### Which share of Cd replaced by Mg gives Cd6Te3Se2S (Cm) the volume per atom we want?

I want the volume per atom of Cd6Te3Se2S (Cm) to come to 31.9 Å³, within 0.1 Å³, and I search for the share of Cd replaced by Mg that achieves this with PBE calculations in VASP. You can choose among 0, 16.7, 66.7, 83.3 and 100 %, since these are the settings at which runs can be done.

The first calculation is at 83.3 %. It gives 30.3 Å³. This is too low, and one run does not tell me which way to go. So I make a second run at 66.7 %, which gives 30.6 Å³.

The direction is right but the step was not large enough. I continue to 0 % and obtain 32.3 Å³. I fit a straight line to the last two runs and read off about 16 %. The run at 16.7 %, the nearest available setting, gives 31.9 Å³. Close enough: the search finishes here, after four runs in total.

I summarize the runs described so far in this table, keeping the order in which they were done.

```
share replaced (%)  volume per atom (Å³)
83.3                                30.3
66.7                                30.6
0                                   32.3
16.7                                31.9
```